The question here is at which biaxial strain in the (10-10) plane the strain normal to the plane of Zn2TeSe (P3m1) reaches −0.9 %, within 0.2 %, and we answer it with PET-OMAD-S calculations in UPET. Now, runs can be done at -2, -1, +1 and +2 %, but not at any other setting.

First we try −2 %. That gives 1.7 %. The value so far is too high, and since a crystal that is stretched in a plane usually gets thinner across it, the next setting to try is +1 %, which gives −0.8 %. That is close enough, and with two runs made the search is finished.